The aim of this search is to identify, among 13 crystals of three elements, one whose band gap equals 1.530 eV to within 0.200 eV. Each candidate was calculated individually with VASP at the PW91 level.

The mean atomic mass of each candidate is already known and is listed below.

| candidate | structure | mean atomic mass (u) |
|---|---|---|
| LiPt3B | P6/mmm | 120.60 |
| TaSbO5 | Pm | 54.67 |
| Al2AsP | R3m | 39.96 |
| ZnGeN2 | P3m1 | 41.51 |
| ZrPtGe | half-Heusler | 119.64 |
| LaVO4 | I4_1/amd | 42.31 |
| MgSiO3 | R-3 | 20.08 |
| ScAlO3 | C2/c | 23.99 |
| LaLuO3 | I4/mcm | 72.38 |
| In2AsN | Pmn2_1 | 79.64 |
| Ti2CuRu | P4/mmm | 65.09 |
| AlGaS3 | R3c | 38.58 |
| Li3AuO | Pm-3m | 46.76 |

The choice of the next candidate draws on earlier results for crystals of three elements, in which a higher mean atomic mass was mostly accompanied by a smaller band gap.

1. The calculation for MgSiO3, the first candidate, gives 5.872 eV.
2. Being above the target, this result points to a higher mean atomic mass. In2AsN, with 79.64 u, was therefore calculated next and gives 0.000 eV.
3. A linear estimate from the two most recent results places the target near a mean atomic mass of 64.12 u. The nearest remaining candidate is Ti2CuRu, with 65.09 u, which yields 0.000 eV.
4. The value lies below the target. The next candidate, AlGaS3, has a lower mean atomic mass of 38.58 u and yields 1.413 eV.

This crystal meets the requirement, and no further candidates were examined.